To locate the biaxial strain in the (10-10) plane at which AlN (wurtzite) attains a mean nearest-neighbour distance of 1.8952 Å within 0.0007 Å, we performed PW91 calculations in GPAW at several settings. Only the settings -1, -0.5, 0, +0.5 and +1 % are admissible in the runs, which means that the search proceeds over these values alone.

The first run, at 0 %, gives 1.9042 Å. As the current result is too high and stretching a crystal usually moves its atoms apart, the search continues on the side this indicates, with −0.5 %. That run gives 1.8995 Å.

Drawing a straight line through the two most recent results, we estimate that the target is reached near −0.96 %. We therefore run at −1 %, the closest available setting, and obtain 1.8949 Å. The target of 1.8952 Å is thus met within the tolerance, which concludes the search.

For reference, all runs are summarized below in the order in which they were made.

\begin{tabular}{lr}
\hline
strain (\%) & mean nearest-neighbour distance (Å) \\
\hline
0 & 1.9042 \\
-0.5 & 1.8995 \\
-1 & 1.8949 \\
\hline
\end{tabular}